### InTlP2 (R3m): biaxial strain in the (11-20) plane required for a target in-plane stress

The biaxial strain in the (11-20) plane is sought at which InTlP2 (R3m) has an in-plane stress of 1.07 GPa, within 0.20 GPa, using calculations with PBE in the unnamed plane-wave code. Runs could be performed at -2, -1, +1 and +2 % and at no other settings.

The first run, at -1 %, gives -1.08 GPa. The result is too low, and because more stretching needs more tensile stress, the search moves to +2 %, where the value is 2.03 GPa. By a linear estimate from the last two runs, the target lies at about +1.1 %. The nearest setting, +1 %, yields 1.03 GPa. This is close enough to the target, and three runs suffice.